## Finding a crystal with a wanted density among crystals of space group P3m1 that contain sulfur

Using PET-OMAD-S+D3(BJ) in UPET, we will calculate the density of 11 crystals of space group P3m1 that contain sulfur one by one until we find one at 6.715 g/cm³, allowing a deviation of 0.100 g/cm³.

The mean atomic mass of each candidate is already known, as listed in the table below.

```
candidate	mean atomic mass (u)
SiSeS	46
MgZn2S3	42
Cd6TeSe3S2	92
Mg2ZnCdS4	44
W2Se3S	106
WMo3Se4S4	76
MgCdS2	50
CdZnS2	60
Mo4TeSe3S4	73
Zn2SeS	60
Al4Te2SeS	59
```

Among crystals of space group P3m1 that contain sulfur, those with a higher mean atomic mass have mostly shown a higher density in earlier results. That rule guides the choice here. The first candidate is Zn2SeS, and its density comes out as 4.984 g/cm³. That falls short, so the next candidate is WMo3Se4S4, with a higher mean atomic mass of 76 u. Its result is 7.256 g/cm³. Next, we draw a straight line through the last two results. It meets the target near a mean atomic mass of 72 u, so we take Mo4TeSe3S4, the closest remaining candidate at 73 u, and get 6.772 g/cm³. Here we have found the crystal we wanted, after three runs.